We want to find the biaxial strain in the (0001) plane at which TaNb5N6 (P-6m2) has a mean nearest-neighbour distance of 2.2311 Å, give or take 0.0010 Å. The runs use MACE-MPA-0 in MACE. The settings available for a run are -1.2, 0, +1.2 and +2.4 %, and nothing in between.

At 0 %, the first calculation comes out at 2.2139 Å.

The result so far is too low. Since stretching a crystal usually moves its atoms apart, the next run moves to +2.4 %, which gives 2.2315 Å. This is within the tolerance of the target, so the search stops here.